**Finding the biaxial strain in the (11-20) plane at which MoP (WC type) reaches a target density**

The question is at which biaxial strain in the (11-20) plane the density of MoP (WC type) reaches 7.617 g/cm³, within 0.020 g/cm³. This can be answered with calculations using PBEsol in VASP. Only the following settings can be run: -2, -1, 0, +1 and +2 %.

The first calculation is at 0 % and yields 7.451 g/cm³. So far the result is too low, and because stretching a crystal usually lowers its density, the search moves to −1 %. That run gives 7.537 g/cm³. Fitting a straight line to the last two runs gives roughly −1.9 %. Taking the nearest available setting, −2 %, the result is 7.619 g/cm³. That counts as a match for the target, and the search is finished after three runs.